Goal: find the pressure at which VCuBr2F (P2/m) has a density of 5.38 g/cm³ (±0.04 g/cm³). All runs used PET-OMat-S in UPET 0.3.1. Runs are only available at 0, 2.5, 5 and 10 GPa.

A first run at 0 GPa gives 4.53 g/cm³.

Pressure raises the density. With the current value too low, that points to 2.5 GPa, and the run there gives 4.81 g/cm³.

A linear estimate from the last two runs points to about 7.6 GPa, so I ran the nearest setting, 10 GPa: 5.37 g/cm³.

That is close enough, so the search stops after three runs.